One of 9 films with (010) faces is wanted whose ionisation energy is 5.6 eV within 0.1 eV. The ionisation energy comes from PBE0@PBE runs in GPAW 26.7.0, one crystal per run. The calculations use structures relaxed previously with PBE. For every candidate, the band gap is already available from previous calculations and is listed below.

```json
[
  {"candidate": "HfSnO4(010)", "crystal structure": "P2_1/m", "film": "5.2 Å", "band gap (eV)": 3.870},
  {"candidate": "Si2GeN4(010)", "crystal structure": "P2_1/m", "film": "7.5 Å", "band gap (eV)": 2.941},
  {"candidate": "Ga3SbAsP(010)", "crystal structure": "Cm", "film": "8.2 Å", "band gap (eV)": 2.320},
  {"candidate": "BaGa2As2(010)", "crystal structure": "P2_1/c", "film": "20.2 Å", "band gap (eV)": 1.770},
  {"candidate": "ZrHfO4(010)", "crystal structure": "P2_1/m", "film": "7.2 Å", "band gap (eV)": 6.190},
  {"candidate": "SrMgF4(010)", "crystal structure": "Cmc2_1", "film": "7.4 Å", "band gap (eV)": 9.208},
  {"candidate": "Ca2BrF3(010)", "crystal structure": "–", "film": "8 Å, Br at the surface", "band gap (eV)": 4.654},
  {"candidate": "AlGa2InP4(010)", "crystal structure": "Cm", "film": "4.0 Å", "band gap (eV)": 3.406},
  {"candidate": "Mg2ZnO3(010)", "crystal structure": "Immm", "film": "6.4 Å", "band gap (eV)": 4.738}
]
```

In earlier results for films with (010) faces, band gaps and ionisation energies mostly rise together: a larger band gap, a higher ionisation energy. The selection follows this trend. First run: Si2GeN4(010), giving 7.1 eV. Above the target. Next is BaGa2As2(010), whose band gap is smaller at 1.770 eV, with a result of 4.9 eV. The linear estimate is a band gap of about 2.143 eV. Of the remaining candidates, Ga3SbAsP(010) comes closest with 2.320 eV, and it gives 5.6 eV. This crystal is the one sought, and the search ends here.